**Strain along [100] under uniaxial stress required for a target transverse strain of Al6Cu2Rh (C2/m)**

At which strain along [100] under uniaxial stress does the transverse strain of Al6Cu2Rh (C2/m) reach -0.6 %, within 0.1 %? Calculations with PBE in VASP answer this. Calculations are available only at -2, -1, +1 and +2 %.

First run: +1 %, with -0.3 %. So far the value is too high, and a crystal that is stretched in one direction usually shrinks across it. This points to +2 %, which gives -0.6 %. The target -0.6 % is met within the tolerance, which ends the search after two runs.